This section asks which biaxial strain in the (11-20) plane gives Ti2CO (R-3m) a Fermi velocity of 4.72 ×10⁵ m/s, within 0.03 ×10⁵ m/s, and answers it with PBEsol calculations in GPAW. Calculations can be done at -2, -1, 0, +1 and +2 % and at no other setting.

The first run, at +2 %, gives 4.52 ×10⁵ m/s.

A value that is too low at the outermost setting leaves a single direction open. The search therefore continues with +1 % and obtains 4.72 ×10⁵ m/s.

With this value the target of 4.72 ×10⁵ m/s is met, and no further run is needed.